To find the share of Al replaced by Ga at which the density of AlAs (rock salt) comes to 4.6 g/cm³, give or take 0.1 g/cm³, I did a series of PET-MAD-S 1.6 runs in UPET. I have 0, 25, 50, 75 and 100 % to choose from when setting up runs, and nothing in between.

I started at 25 %, which gives 5.1 g/cm³. That is too high, and one run does not show which way to go, so I tried 50 %. It gives 5.5 g/cm³. This went the wrong way, and the next run is at 0 % instead, with 4.6 g/cm³. This lies within the tolerance, which ends the search after three runs.